Finding the biaxial strain in the (0001) plane at which Mg2SiGeO6 (R3) reaches a target effective hole mass

To find the biaxial strain in the (0001) plane that brings the effective hole mass of Mg2SiGeO6 (R3) to 2.07 mₑ (tolerance 0.02 mₑ), we ran a series of r2SCAN calculations in VASP. Each structure had been relaxed with PBEsol before the present calculations. Within this study, runs can be made at -0.5, 0, +0.5 and +1 % and at no other setting.

The first run, at 0 %, gives 2.27 mₑ. Being too high, the result alone does not indicate the way to go, so we tried +1 % next and obtained 2.42 mₑ. The last step went the wrong way, so the next run was made on the other side, at -0.5 %. It gives 2.06 mₑ. This lies within the tolerance, and the search for 2.07 mₑ ended after three runs. The interpolated setting for exactly 2.07 mₑ is about -0.476 %.

In the following table, the runs are collected in the order in which they were carried out.

| strain (%) | hole mass (mₑ) |
|---|---|
| 0 | 2.27 |
| 1 | 2.42 |
| -0.5 | 2.06 |